For CdTe (zinc blende), the mean nearest-neighbour distance should reach 2.6687 Å, within 0.0050 Å. The task is to find the share of Cd replaced by Zn at which this happens. Each run is a PBEsol calculation in GPAW 26.7.0. The set of possible settings is 0, 25, 50, 75 and 100 %, and no others can be run.

The first calculation is at 0 %. The result is 2.8014 Å. A value above the target at the end of the range leaves only one direction open. The run with 25 % comes next and gives 2.7014 Å. The value moved toward the target, but it did not reach it. So I went further, to 50 %. The result is 2.6780 Å. The direction of the last step was correct. It was just too small. A run further on, at 75 %, gives 2.6528 Å. The settings 50 % and 75 % are neighbours. The target of 2.6687 Å lies between their results. Neither result is within the tolerance. The closest one is 50 %, with 2.6780 Å. A straight line between the two results reaches the target at about 59 %.

The next table summarizes the runs. Each row is one run, in the order it was made.

```
share replaced (%)	mean nearest-neighbour distance (Å)
0	2.8014
25	2.7014
50	2.6780
75	2.6528
```